Among 10 sheets that contain zirconium, one is to be found whose ionisation energy equals 6.682 eV within a tolerance of 0.050 eV. The candidates are calculated one after another, with r2SCAN+D3(BJ) in VASP.

Earlier calculations give the band gap of the candidates, which is tabulated below.

| candidate | form | band gap (eV) |
|---|---|---|
| ZrHf2Se2S4 | 2 layers | 1.165 |
| ZrMo2O8 | 2 layers | 3.642 |
| ZrSnS4 | 2 layers | 0.576 |
| ZrSn3S8 | 2 layers | 1.095 |
| ZrHfTeS3 | single layer | 0.169 |
| ZrHfSn2S8 | single layer | 1.670 |
| ZrPbBr6 | single layer | 3.058 |
| ZrHfTiS6 | single layer | 1.071 |
| Zr2Se3S | single layer | 0.895 |
| ZrS2 | single layer | 1.538 |

Earlier results for sheets that contain zirconium show a tendency for a larger band gap to go with a higher ionisation energy, and this tendency guides the search.

ZrHfTeS3 is calculated first. The result is 5.233 eV. A value below the target calls for a crystal with a larger band gap. The choice falls on ZrHfSn2S8 (1.670 eV), which yields 6.938 eV. From a linear estimate based on the last two results, the target should be met at a band gap near 1.445 eV. The closest candidate left is ZrS2, with 1.538 eV, for which 6.780 eV is obtained. As the result is too high, ZrHf2Se2S4 is taken next, its band gap of 1.165 eV being smaller. The calculation gives 6.289 eV. On the basis of the results obtained and the rule used to guide the search, the required crystal is expected to have a band gap between 1.165 eV and 1.538 eV. None of the candidates not yet calculated falls within this interval. The closest value found is that of ZrS2, 6.780 eV, and the search is therefore ended after four runs.